For SnO2 (rutile), the thickness of a film with (100) faces is varied until the band gap reaches 1.26 eV, within 0.02 eV. Each value comes from PBEsol in VASP 6.6.1. Structure relaxation was done earlier, with PBE. The calculations can be run at 4.8, 7.2, 9.7 and 12.1 Å and at no other settings.

The search begins at 4.8 Å, with a result of 1.75 eV. 7.2 Å is tried next and gives 1.55 eV. It was the only direction left, because the first run used an extreme setting and its value was too high. The change was in the right direction but too small. A run at 12.1 Å yields 1.27 eV. This meets the target of 1.26 eV within tolerance, and the search ends after three runs in total.